This search aimed to find the pressure that brings the lattice parameter b of BaSrHf2O6 (Imm2) to 8.20 Å, within 0.01 Å. All runs used PBEsol in the unnamed plane-wave code. Runs were only possible at 0, 5, 10 and 20 GPa.

The first run, at 10 GPa, gave 8.03 Å.

Because pressure usually shortens the lattice parameters and the last result was too low, the next setting followed directly: 0 GPa. Its run gave 8.20 Å.

This was close enough to 8.20 Å, which ended the search after two runs.